For MoSeS (single layer), I look for the biaxial strain in its plane at which the band gap comes to 1.426 eV, within 0.030 eV, using r2SCAN in GPAW 26.7.0. Keep in mind that the setup allows -2, -1, 0, +1 and +2 % and nothing else.

Starting at 0 %, I get a value of 1.598 eV. The value is too high. With only one run I cannot tell the direction, so I try -1 % next and get 1.691 eV. The linear estimate from the last two runs puts the target at about +1.8 %. At +2 %, the closest setting I can use, the value is 1.204 eV. Going by a straight line through the last two points, the target lies at about +0.6 %. So I take +1 %, the nearest setting, which gives 1.406 eV. This lies within the tolerance, so I stop the search.